Given 8 crystals of space group P3m1, we look for one whose density of states near the Fermi level equals 0.60 states/eV per atom within 0.02 states/eV per atom, calculating candidates one by one with PBEsol in VASP. The crystal structures were relaxed beforehand with PBE+D3(BJ). The table lists the known mean atomic mass of every candidate.

```
candidate,mean atomic mass (u)
TaSnTe4,135.0
VPtSe3S,85.8
Ge3SnC4,48.1
NbSnTe4,120.3
TiSeS,53.0
Zr2VSe3S3,62.9
TiSnTe4,112.8
VSnTe4,113.3
```

Among crystals of space group P3m1, a higher mean atomic mass mostly goes with a higher density of states near the Fermi level, according to earlier results. The search uses this rule.

The first run concerns VPtSe3S and gives 0.46 states/eV per atom.

The result is below target, so a higher mean atomic mass is called for. TiSnTe4 has 112.8 u and comes out at 0.59 states/eV per atom.

This crystal is the one sought, and the search ends.